Which of the crystals of three elements has the wanted Debye temperature

Here I look among 11 crystals of three elements for one with a Debye temperature of 633.2 K within 20.0 K, calculating each candidate in turn with PW91 in SIESTA. The table below shows the mean nearest-neighbour distance for every candidate, taken from earlier calculations.

| candidate | mean nearest-neighbour distance (Å) |
|---|---|
| Al3P2N (I-4m2) | 2.191 |
| LiNbO3 (R3c) | 1.936 |
| ZrGeO4 (Cmmm) | 1.979 |
| Mg2CdSb2 (P-3m1) | 2.938 |
| Ca3GeP (Pm-3m) | 2.912 |
| YSc2N3 (I4/mmm) | 2.231 |
| Sc2InN3 (P-3m1) | 2.273 |
| NaBiTe2 (R-3m) | 3.208 |
| NaLiS (half-Heusler) | 2.701 |
| Al4As3P (Cm) | 2.444 |
| KCaI3 (P4/mbm) | 3.250 |

Among crystals of three elements, a larger mean nearest-neighbour distance has mostly gone with a lower Debye temperature in earlier results, and this guides my choice.

The first candidate is NaLiS. Its Debye temperature is 354.8 K.

Since that falls short, I pick Al3P2N, with the smaller mean nearest-neighbour distance of 2.191 Å. Its result is 601.6 K.

Too low. I move to a smaller mean nearest-neighbour distance and choose ZrGeO4 (1.979 Å), which gives 622.6 K.

That matches the target of 633.2 K within the tolerance, so I stop here.